We search 11 crystals that contain phosphorus for a crystal whose transverse speed of sound is 3.159 km/s to within 0.050 km/s. Each candidate is calculated separately with r2SCAN, using the unnamed code.

We already have the mean atomic mass for each crystal, as follows.

| candidate | structure | mean atomic mass (u) |
|---|---|---|
| In3SbP2 | I-4m2 | 88 |
| Ga2InP3 | P6_3mc | 58 |
| MgSn2P2 | R-3m | 65 |
| AlIn3Sb3P | R3m | 96 |
| In4Sb3P | P-43m | 107 |
| ZnSnPF | P4/mmm | 59 |
| Ga2In2SbP3 | Cmm2 | 73 |
| CaCdGeP2 | P6_3mc | 57 |
| GaInSbP | R3m | 84 |
| Ba3Na3BiP2 | P-6 | 84 |
| NaScZn4P4 | P2/m | 45 |

For crystals that contain phosphorus, earlier results suggest that the transverse speed of sound is mostly lower where the mean atomic mass is higher. We use this as a guide.

First, ZnSnPF is calculated, with a result of 2.071 km/s. This is too low, so we move to a crystal with a lower mean atomic mass: NaScZn4P4, with 45 u. It gives 3.450 km/s. Since the result is above the target, the next candidate should have a higher mean atomic mass. We choose CaCdGeP2 (57 u), which gives 2.689 km/s. After three runs, we stop the search without having found the crystal we were looking for. The rule we followed, together with the values obtained so far, places the wanted mean atomic mass between 45 u and 57 u. No candidate left on the list lies in that interval. The nearest value we obtained was 3.450 km/s, for NaScZn4P4.